**Finding the biaxial strain in the (0001) plane that gives MnSe (NiAs type) a chosen minimum optical phonon frequency**

At what biaxial strain in the (0001) plane does the minimum optical phonon frequency of MnSe (NiAs type) reach 135 cm⁻¹, within 1 cm⁻¹? Calculations with PET-OMat-S in UPET 0.3.1 answer this. Only a limited set of settings is available. It consists of -2, -1, 0, +1 and +2 %.

Run one is at 0 %. It yields 127 cm⁻¹. The result is too low. One run says nothing about direction. So +2 % is tried. The result is 119 cm⁻¹.

By a straight line through the last two points, the target lies at about −2.0 %. The run at −2 %, the nearest setting, gives 135 cm⁻¹. It meets the tolerance. In total the search took three runs.